The question is which strain along [100] under uniaxial stress gives LaBrCl2 (Pm) a minimum direct gap of 3.590 eV, within 0.005 eV. It is answered by calculations with PBEsol, carried out in VASP. Calculations are available only at the following settings: -3, -1.5, 0, +1.5 and +3 %.

The first setting tried is +1.5 %, and the value there is 3.623 eV. This is too high, and one run does not show which way to move, so a second run is made at 0 %. It gives 3.656 eV.

A straight line through the last two runs reaches the target at about +3.0 %. The nearest available setting is +3 %, which gives 3.590 eV. That is close enough to 3.590 eV, and no further runs are made. In total three runs were needed.